**Adjusting biaxial strain in the (0001) plane to reach a target volume per atom in InGaZnO4 (R3m)**

Target: a volume per atom of 11.45 Å³ for InGaZnO4 (R3m), within 0.02 Å³. Setting varied: biaxial strain in the (0001) plane. Method: r2SCAN in the unnamed code. Only the settings -1.5, -0.75, 0, +0.75 and +1.5 % can be used here, so any value in between has to be judged from these runs.

At 0 %, the result is 11.64 Å³. At this point the result is too high. It is known that stretching a crystal usually gives it more volume. Following that, the next run uses -0.75 %, and the value there is 11.55 Å³. From a linear estimate through the last two points, the target should be reached at roughly -1.58 %. Running at the nearest setting, -1.5 %, gives 11.46 Å³. This is acceptably close to the target of 11.45 Å³, so the search is complete.